Using the unnamed code with PBEsol, we search for the pressure that brings the width of the top valence band of SiC (wurtzite) to 4.15 eV within 0.02 eV. Runs can be carried out only at -2, -1, 0, 0.9, 2.1, 4.5, 9, 22.5 and 30 GPa, with no intermediate settings.

The search begins at 2.1 GPa, with a result of 3.95 eV. Too low, but a single point leaves the direction open, so a second run follows at −2 GPa. It yields 3.90 eV.

A linear estimate from the last two points places the target near 18.50 GPa. We run the closest setting, 22.5 GPa, and obtain 4.14 eV. The search is complete after three runs, since this value matches the target within the tolerance.